At what share of Te replaced by Se does the volume per atom of Ti2Te2C (I4/mmm) come to 20.9 Å³, within 0.2 Å³? To answer this, we ran calculations with optB88-vdW in CP2K at a sequence of settings. Our runs are restricted to 0, 25, 50, 75 and 100 %, which means any answer must come from among these points.

A first run at 100 % yielded 19.8 Å³. Since the first result was too low and had come from a setting at the edge of the range, every remaining candidate lay on a single side of it. The search moved to 75 %, and this run gave 20.9 Å³. Since this is within the tolerance, the search was complete.